This search covers 13 crystals that contain molybdenum and looks for a maximum zone-centre phonon frequency without LO shift of 265.30 cm⁻¹ within 20.00 cm⁻¹, using PET-OMat-S as implemented in UPET for one candidate after another.

Before starting, it helps to have the volume per atom of each candidate at hand. These values come from earlier calculations:

\begin{tabular}{lrr}
\hline
candidate & structure & volume per atom (Å³) \\
\hline
RhMo3 & P-6m2 & 15.44 \\
ZrMo2CN2 & P3m1 & 10.94 \\
TiVIrMo & F-43m & 14.63 \\
TaAlMoC & P6\_3mc & 14.05 \\
Zr2Rh3Mo & R-3m & 17.02 \\
PtIrWMo & Pmmm & 15.23 \\
TaWMoAs3 & R3 & 16.82 \\
Ta2GaMo & Heusler & 16.82 \\
Nb4MoCN4 & R3m & 11.03 \\
TiTaNbMo3 & Cmm2 & 16.61 \\
Hf2MoN3 & Immm & 11.20 \\
TiV2MoN4 & P3m1 & 9.27 \\
ZrPt4MoSi6 & Pm & 15.68 \\
\hline
\end{tabular}

Earlier results for crystals that contain molybdenum show that those with a larger volume per atom mostly have a lower maximum zone-centre phonon frequency without LO shift. We use this to guide the choice among the candidates.

We start with TiV2MoN4, which gives 651.96 cm⁻¹. To bring the value down we choose a larger volume per atom: PtIrWMo has 15.23 Å³ and gives 180.14 cm⁻¹. From the two latest results, a straight line gives a volume per atom of roughly 14.15 Å³. Among those left, TaAlMoC is nearest with 14.05 Å³, and its result is 633.32 cm⁻¹. Fitting a straight line to the last two results gives an estimated volume per atom of 15.01 Å³. TiVIrMo, at 14.63 Å³, is the best match left. It yields 269.66 cm⁻¹. This is within the tolerance, so the search ends with this crystal after four runs.